Using LDA in FLEUR MaX-R8.1, we searched for the biaxial strain in the (001) plane at which Sc2InN3 (I4/mmm) has a band gap of 0.476 eV, within 0.004 eV. The structures used here had been relaxed with PBEsol. Only -0.75, 0, +0.75 and +1.5 % are available as settings for the runs.

The first run, at -0.75 %, gives 0.391 eV. The result of the first run was too low. That run used a setting at the end of the range, so only one side was left to search. With +0.75 %, the value was 0.458 eV. A straight line through the last two runs reaches the target at about +1.15 %. The nearest available setting is +1.5 %, which gives 0.475 eV. The target was 0.476 eV, and this result is within the tolerance. The search ended after three runs.